Matching a target density within crystals of space group P-3m1 that contain nitrogen

Among 14 crystals of space group P-3m1 that contain nitrogen, we look for one with a density of 4.089 g/cm³ within 0.200 g/cm³, calculating candidates one at a time with PBE in VASP.

The table gives the known mean atomic mass of each candidate.

| candidate | mean atomic mass (u) |
|---|---|
| Sc2AlN3 | 26.5 |
| LuY2N3 | 65.8 |
| LaAl3N2 | 41.3 |
| Ti2BN3 | 24.8 |
| Zr2AlN3 | 41.9 |
| La2LuN3 | 82.5 |
| LiPr3N2 | 76.3 |
| ZrTi2N3 | 38.2 |
| V2AlN3 | 28.5 |
| MgGe2N3 | 35.3 |
| Na2N | 20.0 |
| Al2NF3 | 20.8 |
| Zr2TiN3 | 45.4 |
| Ga2InN3 | 49.4 |

Among crystals of space group P-3m1 that contain nitrogen, a higher mean atomic mass has mostly gone with a higher density in earlier results. The choice is guided by this.

The first candidate, LiPr3N2, gives 5.313 g/cm³.

This is too high, so a crystal with a lower mean atomic mass follows: LuY2N3 (65.8 u), which gives 7.614 g/cm³.

Contrary to the rule of thumb, the result moved away from the target with LuY2N3. Factors other than the mean atomic mass play a role, and we go on. Since the result is too high, we turn to a lower mean atomic mass and take Sc2AlN3 (26.5 u). It gives 4.181 g/cm³.

This is the crystal sought, and the search ends.